Among 13 crystals with the cubic perovskite structure, we looked for a crystal whose minimum direct gap came to 2.99 eV, to within 0.30 eV, running G0W0@LDA in ABINIT for one candidate at a time. The structures we used had already been relaxed with PBE, a different method from the one used here.

The mean atomic mass of every candidate was already known and was listed as follows.

| candidate | mean atomic mass (u) |
|---|---|
| CsCdCl3 | 70.33 |
| CsMgF3 | 42.84 |
| SrZrO3 | 45.37 |
| RbMgF3 | 33.35 |
| CaTiO3 | 27.19 |
| NaTaO3 | 50.39 |
| CaZrO3 | 35.86 |
| NaMgF3 | 20.86 |
| LiMgF3 | 17.65 |
| LiCdF3 | 35.27 |
| PbTiO3 | 60.61 |
| YScO3 | 36.37 |
| KMgF3 | 24.08 |

Earlier results for crystals with the cubic perovskite structure showed that those with a higher mean atomic mass mostly had a smaller minimum direct gap. We used that to guide the choice.

We started with NaTaO3, which gave 4.68 eV.

Since the result was above the target, we moved to a higher mean atomic mass and took PbTiO3 (60.61 u), which gave 2.82 eV.

That matched 2.99 eV, which made this the crystal we had been after.